Searching among crystals of space group P-42m for a crystal with a chosen maximum zone-centre phonon frequency without LO shift

Among 14 crystals of space group P-42m, one with a maximum zone-centre phonon frequency without LO shift of 350 cm⁻¹ within 20 cm⁻¹ is sought. The calculations use PBEsol in VASP, one candidate at a time.

Each candidate's volume per atom, taken from earlier calculations, appears in the following table.

| candidate | volume per atom (Å³) |
|---|---|
| Al2GaInP4 | 21.5 |
| Ga4SbAs2P | 23.4 |
| ZnGa6SiN8 | 11.1 |
| Ag2HgI4 | 36.2 |
| Si14GeSn | 21.0 |
| ZrHf3S8 | 19.7 |
| ScAlGa2N4 | 11.8 |
| Li2AuAsSe4 | 23.8 |
| ZrHf3O8 | 10.9 |
| Mg3Cd3Sb4 | 29.4 |
| Al4SbAsN2 | 16.6 |
| ScGaB2N4 | 8.9 |
| ZrHf3Se8 | 23.0 |
| Li8SO3 | 14.0 |

Guiding the choice is a rule from earlier results for crystals of space group P-42m: as volume per atom rises, maximum zone-centre phonon frequency without LO shift mostly falls.

1. Starting with ZnGa6SiN8, the calculation gives 800 cm⁻¹.
2. Since the result is too high, Li2AuAsSe4 is chosen next for its larger volume per atom of 23.8 Å³, and it gives 359 cm⁻¹.

The search is complete after two runs, since this crystal meets the target.